We want the strain along [010] under uniaxial stress at which ZrTi2N3 (Immm) has a density of 6.058 g/cm³, within 0.005 g/cm³. The calculations for this are done with optB88-vdW in SIESTA 5.4.2. One practical point before we go on: calculations can be done only at -3, -2, -1 and 0 %.

We start at 0 % and get 5.990 g/cm³. So far the value is too low. Here some physics helps: stretching a crystal usually lowers its density. Following that, we try -1 % and get 6.025 g/cm³. If we draw a straight line through the last two results, it hits the target at about -1.9 %. We run the nearest available setting, -2 %, and get 6.058 g/cm³. This result is within the tolerance, and we are done after three runs.